# Data for crystals that contain iodine: locating a given effective electron mass

Calculations with r2SCAN in VASP 6.6.1 are used to find, among 8 crystals that contain iodine, one whose effective electron mass is 0.324 mₑ within 0.010 mₑ. Candidates are taken one at a time. All crystal structures were relaxed beforehand with PBE. Previous calculations give the band gap for each of the candidates. These values are set out in the table that follows.

```
candidate	structure	band gap (eV)
Li4AgI5	R-3m	3.153
LiPb2IO6	Fm-3m	2.785
Rb2SnI3Br3	Fmm2	0.762
LiIO4	I4_1/a	2.622
KPb2IO6	Fm-3m	2.614
K2SnI3Br3	Fmm2	0.734
K6IBrO2	P4/mmm	1.361
K5ICl4	P4/mmm	4.409
```

Previous work on crystals that contain iodine shows that a larger band gap usually goes with a larger effective electron mass. Within crystals that contain iodine, this serves as a guide when choosing which candidate to calculate. The search starts with LiIO4, which gives 0.666 mₑ. Since the result exceeds the target, K2SnI3Br3 is chosen next for its smaller band gap of 0.734 eV. Its value is 0.299 mₑ. Joining the last two results by a straight line gives a band gap of about 0.863 eV for the target. Rb2SnI3Br3, with 0.762 eV, is the closest of those remaining and gives 0.328 mₑ. This crystal matches the target within the tolerance and is the one sought.